Among 8 crystals that contain barium, one with a minimum direct gap of 2.70 eV, within 0.08 eV, is wanted. The calculations are done with optB88-vdW in Quantum ESPRESSO 7.5, candidate by candidate. The structures used here come from an earlier relaxation with PBEsol, not with the method of the present calculations. Before the search begins, the mean atomic mass is known for every candidate. The table lists these values.

| candidate | structure | mean atomic mass (u) |
|---|---|---|
| K3BaSe2Cl | P4/mmm | 64 |
| Ba4GeTe4Se | R3m | 121 |
| Ba2ZnWO6 | Fm-3m | 62 |
| Ba2ZnMoO6 | Fm-3m | 53 |
| K3BaSe2I | P4/mmm | 77 |
| K3BaSe2Br | P4/mmm | 70 |
| BaHfGa2O6 | I-42m | 55 |
| Ba2ZnTeO6 | Fm-3m | 56 |

Among crystals that contain barium, earlier results suggest that the minimum direct gap is mostly smaller when the mean atomic mass is higher. The search makes use of this trend.

For Ba4GeTe4Se, the first candidate, the calculated minimum direct gap is 0.81 eV.

That is too low. Moving to a lower mean atomic mass, we take K3BaSe2I, whose mean atomic mass is 77 u. Its result is 0.72 eV.

The result for K3BaSe2I moved away from the target, against the rule of thumb. So the mean atomic mass is not all that counts. The search goes on. Since the result is below the target, we look for a lower mean atomic mass. BaHfGa2O6, at 55 u, gives 2.71 eV.

Since this is close enough to 2.70 eV, we have found the crystal and stop here after three runs.